Search among 9 crystals of two elements for a net spin moment per atom of 1.882 μB, within 0.060 μB. Each candidate is calculated separately with SCAN, using GPAW 26.7.0. The following table lists the mean nearest-neighbour distance of each candidate, known from earlier calculations.

| candidate | mean nearest-neighbour distance (Å) |
|---|---|
| FeRh (CsCl type) | 2.589 |
| MnRh (CsCl type) | 2.618 |
| VPd3 (Cu3Au type) | 2.736 |
| FeNi (CsCl type) | 2.456 |
| FePd (CsCl type) | 2.625 |
| AlCo3 (Cu3Au type) | 2.535 |
| VCl (rock salt) | 2.652 |
| FePt (CsCl type) | 2.623 |
| TiAu (CsCl type) | 2.805 |

Earlier results for crystals of two elements show that those with a larger mean nearest-neighbour distance mostly have a smaller net spin moment per atom. This guides the choice of the next candidate.

MnRh is calculated first and gives 2.066 μB. Too high. Next is a crystal with a larger mean nearest-neighbour distance, namely VCl (2.652 Å), which gives 1.843 μB. This crystal meets the target 1.882 μB within the tolerance, so it is the one sought. The search ends after two runs.